Which biaxial strain in the (001) plane gives GeSnN2 (Ima2) a volume per atom of 13.60 Å³, to within 0.02 Å³? Runs with r2SCAN in VASP 6.6.1 settle the question. For this task, you pick your runs from -2.25, -1.5, -0.75 and 0 % and from nothing else.

At 0 %, the first calculation yields 13.94 Å³.

So far the result is too high. We know that stretching a crystal usually gives it more volume. This tells us which side to search, and the next run uses −0.75 %, which gives 13.78 Å³.

The last two runs, joined by a straight line, suggest about −1.59 %. The closest available choice is −1.5 %, and it yields 13.61 Å³.

This lies within the tolerance, so the search stops.